We searched for the biaxial strain in the (001) plane at which MnGaCu2Te4 (I-4) had a volume per atom of 28.16 Å³, allowing a deviation of 0.03 Å³. All runs used PET-OMat-S in UPET. We could only run calculations at -1.6, -0.8, 0, +0.8 and +1.6 %, so we limited the search to these settings.

We started at 0 % and got 27.89 Å³. At this point the value was too low. We knew that stretching a crystal usually gives it more volume, so we chose +0.8 % as the next setting, on the side that this pointed to. It gave 28.02 Å³. A linear estimate from the last two runs put the target near +1.66 %. We used +1.6 %, the closest setting we could take, and obtained 28.15 Å³. That result fell within the tolerance of the target, and we ended the search after three runs.